### Locating a specified net spin moment per atom among crystals of space group I-4m2 that contain oxygen

Which of 8 crystals of space group I-4m2 that contain oxygen has a net spin moment per atom of 0.813 μB within 0.030 μB? Candidates are calculated one at a time with PBE in Quantum ESPRESSO.

Known volumes per atom of the candidates, from earlier calculations, are as follows.

| candidate | volume per atom (Å³) |
|---|---|
| CdCu2O3 | 12.73 |
| NbMnO4 | 12.37 |
| NbCrO4 | 12.21 |
| NbFeO4 | 12.77 |
| TiVO4 | 11.33 |
| CdCo2O3 | 13.19 |
| TiNbO4 | 12.57 |
| NbVO4 | 12.38 |

Among crystals of space group I-4m2 that contain oxygen, volume per atom and net spin moment per atom mostly rise together in earlier results: a larger volume per atom goes with a larger net spin moment per atom. The search uses this.

The first candidate is CdCo2O3, with a net spin moment per atom of 1.008 μB. The last value is too high. Moving to a smaller volume per atom, the next candidate is NbFeO4, with 12.77 Å³. It gives 0.827 μB. The target of 0.813 μB is met by this crystal, and the search stops here.